# Biaxial strain in the (001) plane as a handle on the strain normal to the plane of MnZn (CsCl type)

Using MACE-MPA-0 in MACE, we vary the biaxial strain in the (001) plane for MnZn (CsCl type) until its strain normal to the plane comes to −1.52 %, within 0.30 %. Only the settings -1.6, -0.8, +0.8 and +1.6 % are available for runs.

The search begins with a run at −0.8 %, which gives 1.65 %. So far the result is too high, and a crystal that is stretched in a plane usually gets thinner across it. That points to +0.8 % as the next setting. It gives −1.49 %. This result is close enough to −1.52 %, so we stop here.